## Matching a target band gap within crystals that contain oxygen

This brief looks among 12 crystals that contain oxygen for one with a band gap of 5.570 eV, with a tolerance of 0.200 eV. Runs use PBE+D3 in CP2K, one candidate at a time. Structures had been relaxed with PBE prior to these runs.

Each candidate's mean atomic mass is known in advance. The table gives it.

| candidate | mean atomic mass (u) |
|---|---|
| Mg2ZnCdO4 (P4mm) | 36 |
| MgZnO2 (Pmn2_1) | 30 |
| Si3GeO8 (P3) | 24 |
| Mg2ZnCdO4 (Imm2) | 36 |
| Si2Sb2O (I4/mmm) | 63 |
| LuAl3O6 (R3) | 35 |
| SiO2 (P3_221) | 20 |
| SiGeO4 (P2_1) | 27 |
| Mg3Zn2O5 (Immm) | 28 |
| Sr6SiGeO2 (Pmma) | 66 |
| LaAlO3 (R-3c) | 43 |
| SrSnO3 (cubic perovskite) | 51 |

I rely on a trend from earlier results for crystals that contain oxygen: those whose mean atomic mass is higher mostly have a band gap that is smaller. The search begins with Mg2ZnCdO4 (Imm2), with a band gap of 0.624 eV. Too low. I pick SiO2, with a lower mean atomic mass of 20 u, and get 5.553 eV. This crystal fits the requirement. Search complete.